**Screening films with (110) faces by ionisation energy: a guide for beginners**

In this example we have 15 films with (110) faces and want to find one whose ionisation energy is 5.87 eV, within 0.10 eV. The ionisation energy is calculated for one candidate at a time, using PBE in VASP.

Before we start, it helps to look at what earlier calculations tell us. The following table gives the mean nearest-neighbour distance for each candidate.

| candidate | crystal structure | film | mean nearest-neighbour distance (Å) |
|---|---|---|---|
| GdVO4(110) | I4_1/amd | 7.7 Å | 1.8259 |
| InCuTe2(110) | I-42d | 4.5 Å | 2.6081 |
| NaAlAsI(110) | Fmmm | 14.7 Å | 2.6874 |
| InSb(110) | zinc blende | 7.0 Å | 2.8686 |
| MgO(110) | zinc blende | 9.8 Å | 1.9463 |
| AlSb(110) | zinc blende | 15.4 Å | 2.6863 |
| AlAs(110) | zinc blende | 10.1 Å | 2.4629 |
| InAlN2(110) | I-42d | 10.1 Å | 1.9352 |
| YScN2(110) | – | 10 Å, Y at the surface | 2.2511 |
| ZnBeSe2(110) | I-42d | 5.8 Å | 2.2452 |
| ZrSiO4(110) | F-43m | 8.8 Å | 1.6812 |
| GaSb(110) | zinc blende | 6.6 Å | 2.6867 |
| InP(110) | zinc blende | 6.2 Å | 2.5586 |
| Sc2Si2O7(110) | C2/m | 15.4 Å | 1.7211 |
| HfSnO4(110) | C2/m | 11.3 Å | 2.0287 |

To choose among the candidates, we rely on earlier results for films with (110) faces. In those, a larger mean nearest-neighbour distance has mostly been accompanied by a lower ionisation energy.

Our first choice is AlAs(110). Its ionisation energy turns out to be 5.32 eV.

To bring the value up toward the target, we pick a crystal with a smaller mean nearest-neighbour distance, namely YScN2(110) with 2.2511 Å. It yields 3.15 eV.

The result for YScN2(110) has moved away from the target, against our rule of thumb, which shows that the mean nearest-neighbour distance is not all that matters. We continue the search from here. Since the result is too low, the next candidate should have a smaller mean nearest-neighbour distance. ZrSiO4(110), at 1.6812 Å, gives 5.88 eV.

With this result we have found the crystal we were after, and no further calculations are needed. In total, the search for 5.87 eV took three runs.